Goal: a band gap of 2.362 eV, within 0.200 eV, among 13 crystals of space group R-3. Candidates are calculated singly with LDA in Quantum ESPRESSO. Before these calculations, all structures were relaxed with a different method, r2SCAN.

The following table gives the known mean atomic mass for every candidate.

| candidate | mean atomic mass (u) |
|---|---|
| BaLa2FeO6 | 56.7 |
| LaScB2O6 | 30.1 |
| TiMnO3 | 30.2 |
| ZnGeO3 | 37.2 |
| KTaO3 | 53.6 |
| Ba2LaTaO6 | 69.1 |
| Zr3CN | 59.9 |
| Sn | 118.7 |
| LiAsO3 | 26.0 |
| C | 12.0 |
| YSc2AlO6 | 30.2 |
| Ba2TaBiO6 | 76.1 |
| TaSn2BiO6 | 72.3 |

Among crystals of space group R-3, a higher mean atomic mass mostly goes with a smaller band gap, as earlier results show. The search uses this to pick candidates.

For the first candidate, LiAsO3, the result is 3.818 eV.

Above the target: the next choice is KTaO3, with a higher mean atomic mass of 53.6 u, giving 4.554 eV.

For KTaO3, the result lies further from the target than before. This shows that the mean atomic mass does not determine everything. To bring the result down, a candidate with a higher mean atomic mass is needed. The next calculation is for Ba2TaBiO6, with a mean atomic mass of 76.1 u, and gives 2.522 eV.

This is the crystal sought. It was found after three runs.